# Which of the films with (11-20) faces reaches the wanted electron affinity?

This report follows a search among 10 films with (11-20) faces. The target is an electron affinity of 3.554 eV within 0.100 eV, and we calculate each candidate with HSE06@PBE in GPAW. The crystal structures come from an earlier relaxation with PBEsol. The following table collects the band gap of the candidates from earlier calculations.

```
candidate           crystal structure                   film  band gap (eV)
CsKBr2(11-20)                   P-3m1                  7.1 Å          4.936
GaIn2P3(11-20)                   P3m1                  8.1 Å          1.960
Na3LiS4(11-20)                  P-6m2                 10.8 Å          2.199
Al4Ga2Sb3P3(11-20)                  –  9 Å, P at the surface          1.212
SrClF(11-20)                 P6_3/mmc                  4.1 Å          7.202
AlInAs2(11-20)                    R3m                  6.2 Å          0.925
ZnCd2Te2Se(11-20)                P3m1                  8.8 Å          2.158
BaSrNF(11-20)                     R3m                  5.8 Å          1.214
Al3InN4(11-20)                   P3m1                  4.8 Å          2.265
GaP(11-20)                   wurtzite                  3.8 Å          2.732
```

The choice follows a trend from earlier results for films with (11-20) faces: where the band gap is larger, the electron affinity is mostly smaller. For AlInAs2(11-20), the first candidate, we get 4.559 eV. Too high. We therefore turn to GaP(11-20), whose band gap is larger at 2.732 eV, and obtain 3.554 eV. This is the crystal in question, and the search ends after two runs.